Using r2SCAN in GPAW, the formation energy is calculated for candidates from a set of 14 crystals that contain molybdenum, one after another, until one reaches −0.2458 eV/atom within 0.0400 eV/atom.

The mean atomic mass of each candidate is already known and is listed in the table below.

| candidate | mean atomic mass (u) |
|---|---|
| TiMo7 (Cmmm) | 89.9 |
| Co3Mo3Si2Sn2 (Pm) | 75.8 |
| AlCuMo2Se8 (P2) | 76.2 |
| Ti2WMoC4 (C2/m) | 52.9 |
| W3Mo2 (C2/m) | 148.7 |
| TiMoP2 (Imm2) | 51.4 |
| WMoS6 (P4mm) | 59.0 |
| BaMoO4 (I4_1/a) | 49.5 |
| IrRu5WMo (Amm2) | 122.2 |
| Nb2Ru9Mo (P4/mmm) | 99.3 |
| MoAs2 (C2/m) | 81.9 |
| W2MoC3 (P-6m2) | 83.3 |
| HfMo2Si6 (C222) | 59.9 |
| HfNbW2Mo2 (Imm2) | 138.5 |

For crystals that contain molybdenum, earlier results show a general trend: where the mean atomic mass is higher, the formation energy is mostly higher. This trend guides the choice.

The first candidate is TiMoP2, whose formation energy comes out as −0.9833 eV/atom. Because the last result is too low, the search moves to a crystal with a higher mean atomic mass, namely W2MoC3 (83.3 u). The result is −0.2283 eV/atom. That result is within the tolerance, so this is the crystal that was sought.